### A screen of crystals of three elements for a chosen effective hole mass

We search 14 crystals of three elements for one with an effective hole mass of 0.862 mₑ to within 0.040 mₑ, running PBE calculations in SIESTA one candidate at a time. Before these calculations, all structures had been relaxed with LDA. From earlier calculations we already know the band gap of each candidate:

```json
[
  {"candidate": "ZrSi5N8", "structure": "Pm", "band gap (eV)": 2.645},
  {"candidate": "GaAlSb2", "structure": "Cm", "band gap (eV)": 0.634},
  {"candidate": "WAs2O7", "structure": "P2_1/c", "band gap (eV)": 2.657},
  {"candidate": "LuTaO4", "structure": "P-4m2", "band gap (eV)": 1.958},
  {"candidate": "ZnPbS2", "structure": "R3m", "band gap (eV)": 0.582},
  {"candidate": "Zn5Hg3S8", "structure": "Pm", "band gap (eV)": 1.117},
  {"candidate": "YNbO4", "structure": "P-4m2", "band gap (eV)": 1.673},
  {"candidate": "Si4SnC5", "structure": "R3m", "band gap (eV)": 0.335},
  {"candidate": "TiGe3C4", "structure": "P3m1", "band gap (eV)": 1.053},
  {"candidate": "TiSiC2", "structure": "P3m1", "band gap (eV)": 1.077},
  {"candidate": "PbSnS2", "structure": "R3m", "band gap (eV)": 0.742},
  {"candidate": "HfSi5N8", "structure": "Pm", "band gap (eV)": 2.962},
  {"candidate": "HgPbS2", "structure": "R3m", "band gap (eV)": 0.998},
  {"candidate": "W2Pb3O9", "structure": "R-3c", "band gap (eV)": 2.746}
]
```

Among crystals of three elements, a larger band gap has mostly gone with a larger effective hole mass in earlier results, which helps us decide what to try.

1. First up is Si4SnC5. Its effective hole mass is 0.578 mₑ.
2. Too low. We move to HgPbS2, whose band gap is larger at 0.998 eV, and get 0.656 mₑ.
3. A linear estimate from the last two results points to a band gap near 2.749 eV. Among those left, W2Pb3O9 is closest with 2.746 eV, and its result is 0.845 mₑ.

This is close enough, so the search ends with this crystal after three runs.